### Which of the crystals of space group Fmmm has the band gap we are after?

The search is for one of 11 crystals of space group Fmmm with a band gap of 1.055 eV, give or take 0.060 eV. Each candidate is calculated in turn with r2SCAN in GPAW 26.7.0. Previous calculations provide a starting point: the formation energy of each candidate, shown here.

```
candidate,formation energy (eV/atom)
Ti4Si3C,-0.1451
Cs2Pd2PtS4,-0.9155
Cs2Pt3Se4,-0.8456
Cs2AgAuBr2Cl4,-1.2763
SiGeO4,-2.2324
MgSnPb,0.0124
Rb2Ni3S4,-0.8952
Ti4Si3Ge,-0.5047
Sc2PCl,-1.3445
HfTi7Si8,-0.5142
GaInTeS,-0.3386
```

Among crystals of space group Fmmm, a higher formation energy has mostly gone together with a smaller band gap in earlier results. That helps decide which candidate to try.

Our first calculation, for SiGeO4, gives 4.858 eV. That is too high, so the next pick has a higher formation energy: HfTi7Si8, at −0.5142 eV/atom. It gives 0.000 eV. The linear estimate from the last two results is a formation energy of about −0.8873 eV/atom. That makes Rb2Ni3S4, with −0.8952 eV/atom, the nearest remaining match, and it gives 1.032 eV. With this result, the search is over: this is the crystal we wanted, found after three runs.